### Selecting from crystals that contain oxygen by bulk modulus

Among 11 crystals that contain oxygen, one with a bulk modulus within 5.00 GPa of 123.84 GPa is sought. Calculations with SevenNet-0 in SevenNet are run for one candidate at a time. Earlier calculations give the volume per atom for every candidate, as listed here.

| candidate | volume per atom (Å³) |
|---|---|
| CaZn5O6 (R3) | 13.14 |
| MgCdW2O8 (P2) | 12.41 |
| PtIrO4 (Cmmm) | 11.17 |
| Hf2TiNbO8 (Pmmm) | 12.11 |
| Mg6HgO7 (I4/mmm) | 10.72 |
| AlCuO2 (R3m) | 11.31 |
| ZrO2 (fluorite) | 11.38 |
| MoO3 (P4/nmm) | 14.83 |
| Sr2CuTeO6 (Fm-3m) | 12.93 |
| MgO (rock salt) | 9.63 |
| LiGaSn2O6 (R3) | 11.38 |

Guided by earlier results for crystals that contain oxygen, the search assumes that a larger volume per atom mostly means a lower bulk modulus.

1. For LiGaSn2O6, the first candidate, the result is 132.54 GPa.
2. Since the value is above the target, a candidate with a larger volume per atom is chosen: Hf2TiNbO8, at 12.11 Å³. Its result is 205.56 GPa.
3. The result for Hf2TiNbO8 moved away from the target, against the rule of thumb, so volume per atom is not all that counts. The search goes on. With the result too high, CaZn5O6 follows, having a larger volume per atom of 13.14 Å³. It gives 112.73 GPa.
4. Drawing a straight line through the last two points, the target lies near a volume per atom of 13.02 Å³. The closest candidate left is Sr2CuTeO6, at 12.93 Å³, with a result of 109.03 GPa.
5. Contrary to the rule of thumb, Sr2CuTeO6 took the value further from the target. Clearly volume per atom does not decide everything, and the search continues. With the result too low, MgCdW2O8 follows, having a smaller volume per atom of 12.41 Å³. It gives 121.99 GPa.

That makes it the crystal sought, and the search stops after five runs.